At what strain along [0001] under uniaxial stress does SiO2 (P3_121) reach a minimum direct gap of 8.767 eV, within 0.005 eV? Calculations with PBE0@PBE in GPAW 26.7.0 can answer that, as follows. All structures used here come from an earlier relaxation with PBEsol. Runs can be set up at -2, -1, 0, +1 and +2 %, but not at any setting other than these.

The first run, at 0 %, gives 8.745 eV. Too low so far. To see which way the value moves, a second run at +2 % is needed, and it gives 8.684 eV. From a straight line through the two most recent results, the target should be at about -0.7 %. The run at -1 %, as close as possible to that, gives 8.766 eV. That counts as a match for the target, and the search is finished after three runs.